Search over share of In replaced by Al for the mean nearest-neighbour distance of GaIn3Se4 (I-42m)

For GaIn3Se4 (I-42m), the share of In replaced by Al is sought at which the mean nearest-neighbour distance equals 2.7091 Å to within 0.0060 Å. The runs are done with PET-OMat-S in UPET. Runs are available only at 0, 33.3, 66.7 and 100 %.

The run at 100 % comes first and gives 2.5895 Å. Run one, at the end of the available range, fell short of the target. This left settings on a single side only. The next choice was 66.7 %, with a result of 2.6075 Å. Still short of the target after a step in the right direction, the search moves on to 33.3 %: 2.6965 Å. Continuing in the same direction, the next run at 0 % gives 2.7111 Å. The target of 2.7091 Å is met within the tolerance, and the search is complete.